**The volume per atom of NbMoN2 (P-6m2) as a function of pressure: search for the target value**

Sought is the pressure at which NbMoN2 (P-6m2) has a volume per atom of 9.91 Å³, within 0.01 Å³. Calculations with PBEsol in VASP are used. Results can be obtained at 0, 2.5, 5, 7.5 and 10 GPa and at no intermediate or additional settings.

The first run, at 2.5 GPa, gives 10.11 Å³. It is known that pressure lowers the volume per atom. With the current value too high, 5 GPa was therefore chosen next, and 10.04 Å³ was obtained. The linear estimate based on the last two runs is 9.6 GPa. Taking the nearest available setting, 10 GPa, yields 9.91 Å³. This is within the tolerance, and the search ends.